We search 12 crystals that contain niobium for a mean nearest-neighbour distance of 2.7347 Å, within 0.0300 Å, running PET-OMAD-S in UPET 0.3.1 for one candidate at a time.

The mean atomic mass of each candidate is already known and listed below:

```
candidate     structure  mean atomic mass (u)
Nb3V3CN5             Cm                    43
Nb2Mo            I4/mmm                    94
Ba3Nb4Pb3S16       C2/m                    74
NbInO4             P2/c                    45
Nb2AsP             Pmm2                    73
Ta5NbN3              Cm                   116
HfNbO4            P-4m2                    56
TaNbO5             I4mm                    51
Ba3MgNb2O9        P-3m1                    51
TaNb5N6            Pmm2                    61
Nb3In             Pm-3n                    98
NbBO4          I4_1/amd                    28
```

Among crystals that contain niobium, a higher mean atomic mass has mostly gone with a larger mean nearest-neighbour distance in earlier results, and this guides which candidate we try.

Candidate one: NbBO4. Result: 1.5644 Å. That's too low, so next is a crystal with a higher mean atomic mass: Nb3In, at 98 u. It gives 2.7095 Å. This crystal meets the target, and the search ends after two runs.